My aim was to find the volume per atom for which the pressure of Pd (Pm-3m) comes to 27 GPa with an accuracy of 2 GPa. I did this with PBEsol in the unnamed plane-wave code. The settings available to me were 14.879, 15.556, 15.735, 17.584, 18.26 and 18.936 Å³, and no others.

I started at 18.936 Å³ and got -12 GPa. The value so far was too low. Since a smaller volume means a higher pressure, I moved to 18.26 Å³, which gave -9 GPa.

That step was in the right direction, though not large enough, so I kept going to 15.735 Å³. There I got 13 GPa. A linear estimate from the last two runs put the target at about 14.13 Å³. I could not use that value exactly, so I ran 14.879 Å³ instead and obtained 26 GPa. Because this result is within the tolerance of the target, I did not need any further runs.

The table below lists all of my runs in the order I made them.

\begin{tabular}{lr}
\hline
volume per atom (Å³) & pressure (GPa) \\
\hline
18.936 & -12 \\
18.26 & -9 \\
15.735 & 13 \\
14.879 & 26 \\
\hline
\end{tabular}